The strain along [1-100] under uniaxial stress is adjusted until the minimum direct gap of WS2 (R3m) lies within 0.01 eV of 2.20 eV. Each run uses HSE06+D3(BJ) as implemented in VASP. Before these calculations, all structures were relaxed with rev-vdW-DF2. The calculations are available only at the following settings: -1.2, 0, +1.2 and +2.4 %.

A first calculation is made at 0 %. It yields 2.37 eV. The value exceeds the target. A second setting, +1.2 %, is tried to see how the result responds. It gives 2.29 eV. The last two runs suggest, by a linear estimate, a setting of about +2.5 %. The closest available one is +2.4 %. It gives 2.20 eV. The target was 2.20 eV, and this result lies within the tolerance. The search therefore ends.